We determine the biaxial strain in the (001) plane at which the volume per atom of ScAlN2 (P4/mmm) reaches 10.08 Å³ within 0.03 Å³, using PBEsol calculations in GPAW 26.7.0. Runs are available at -2.4, -1.2, 0, +1.2 and +2.4 % and at no intermediate values.

Initially, at 0 %, the value is 9.93 Å³.
At this stage the result is too low. It is known that stretching a crystal usually gives it more volume. The search therefore moves to +1.2 %, which yields 10.09 Å³.
This lies within the tolerance of the target, so the search ends after two runs.